## Determination of the biaxial strain in the (0001) plane at which Ba6GeTeN2 (P-6m2) reaches a specified strain normal to the plane

This entry records the search for the biaxial strain in the (0001) plane at which the strain normal to the plane of Ba6GeTeN2 (P-6m2) reaches 0.082 %, within 0.010 %. Each run is a PBE calculation performed in VASP 6.6.1. Calculations are available only at the following settings: -1, -0.5, +0.5 and +1 %.

The search begins at +1 %, where the result is −0.138 %.

So far the result is too low. It is known that a crystal that is stretched in a plane usually gets thinner across it. The search therefore moves to −0.5 %, which yields 0.078 %. This lies within the tolerance around the target of 0.082 %, and the search ends after two runs.